# The formation energy of crystals of four elements and the choice of one crystal to match a target

The exercise asked which of 14 crystals of four elements had a formation energy of −1.019 eV/atom, within 0.060 eV/atom. The formation energy was calculated with PW91 in SIESTA, one candidate at a time. From earlier calculations, the volume per atom was available for all candidates, as shown here.

\begin{tabular}{lr}
\hline
candidate & volume per atom (Å³) \\
\hline
Al4Ga2As5P (Cm) & 23.39 \\
AlGaPN (P3m1) & 16.12 \\
LiScNb2O6 (P4/mmm) & 12.55 \\
TiNi2IrSi4 (Pm) & 13.19 \\
ZrHfNiP (P2\_1/m) & 16.58 \\
Ti4AlCN4 (R3m) & 9.62 \\
AlInSbAs (P3m1) & 30.16 \\
CdHgTeSe (R3m) & 33.32 \\
Hf2MoCN2 (Imm2) & 11.59 \\
Mg2HgSeS2 (Imm2) & 25.97 \\
Y2AlInN4 (P3m1) & 16.00 \\
TiPd2IrSi4 (Pm) & 14.79 \\
Ti3VC2N2 (Cm) & 9.68 \\
Cu2AuAsTe4 (P-42m) & 29.07 \\
\hline
\end{tabular}

For crystals of four elements, earlier results indicated that a larger volume per atom mostly went with a higher formation energy. We used this to choose among the candidates. The search started with CdHgTeSe. Its formation energy was −0.400 eV/atom. Since the last result was too high, a candidate with a smaller volume per atom was taken. For Al4Ga2As5P (23.39 Å³), −0.498 eV/atom was obtained. The last value exceeded the target, so ZrHfNiP, with its smaller volume per atom of 16.58 Å³, was calculated next, giving −0.988 eV/atom. The result was within the tolerance of the target, which identified this crystal as the one sought.